Using SCAN in VASP, we went through 14 crystals of four elements one candidate at a time, looking for one with a band gap of 2.07 eV, within 0.20 eV. The geometries used throughout were relaxed beforehand with PBE, a different method from the one used for the properties.

Below, the candidates are listed together with their known mean atomic mass.

```
candidate    structure  mean atomic mass (u)
Rb2HfCdSe4       P-6m2                  97.2
Mg2ZrSnO6       P4/mmm                  35.5
TaVSiC             R3m                  68.0
Ga2In2Sb3As         Pm                 101.2
HfTiPb2O6       P4/mmm                  73.7
Au4Br2N3Cl          C2                 102.5
Sr2ZrHfO6         Pmna                  54.1
Sr2ZrHfO6         C2/m                  54.1
ScGaBi2O6           R3                  62.9
Rb2HfCdS4        P-6m2                  73.8
Si2GeSnO8           P1                  31.3
Li2V3MnO8       P6_3mc                  25.0
NiPdSiGe          P2_1                  66.5
Na4PdPtF12        R-3m                  34.5
```

Earlier work on crystals of four elements shows that their mean atomic mass and band gap mostly move in opposite directions: a higher mean atomic mass tends to mean a smaller band gap. This informs our choice.

Calculating Ga2In2Sb3As first, we find a band gap of 0.00 eV.

The value lies below the target, so we move to TaVSiC, whose lower mean atomic mass of 68.0 u should help. It gives 0.00 eV.

The result falls short of the target, which points to a lower mean atomic mass. We therefore take Mg2ZrSnO6 (35.5 u) and obtain 1.21 eV.

To bring the result up, we pick a crystal with a lower mean atomic mass, namely Si2GeSnO8 (31.3 u), and obtain 3.82 eV.

To bring the result down, we pick a crystal with a higher mean atomic mass, namely Na4PdPtF12 (34.5 u), and obtain 2.09 eV.

Na4PdPtF12 gives 2.09 eV, close enough to 2.07 eV, and is the answer after five runs.